### Searching among crystals of four elements for a given Young's modulus

Worked exercise: from a list of 10 crystals of four elements, identify one with a Young's modulus of 165.8 GPa, give or take 5.0 GPa. The calculations use MACE-MPA-0 in MACE 0.3.16 and are done one by one. The following table lists the volume per atom of the candidates, as found in earlier calculations.

```
candidate	structure	volume per atom (Å³)
LiTa2AgO6	R32	11.8
TaNbAl12Mo2	Pmmm	15.0
Y6ZnInC2	P4/mmm	23.4
Mg2Sn2SeS3	Pm	22.4
BaCaTa2O6	Fm-3m	13.5
AlGaSbAs	Pmm2	26.5
AlGaCu2O4	C2/m	10.9
YAl4InN6	Cm	12.6
NiCuAgSn	F-43m	15.4
NiPd2PtGe2	P-4m2	15.0
```

For crystals of four elements, earlier results indicate that the Young's modulus is mostly lower where the volume per atom is larger. We let this steer the search.

The first candidate is AlGaSbAs, whose Young's modulus comes out at 72.4 GPa.

The result is below the target. The next candidate should have a smaller volume per atom, and NiCuAgSn, at 15.4 Å³, gives 70.4 GPa.

Against expectation, NiCuAgSn moves us away from the target, so the volume per atom alone cannot guide the choice. We go on. Since the value is too low, we choose AlGaCu2O4, with a smaller volume per atom of 10.9 Å³, and obtain 165.3 GPa.

So this is the crystal we were seeking, and no further candidates need be examined.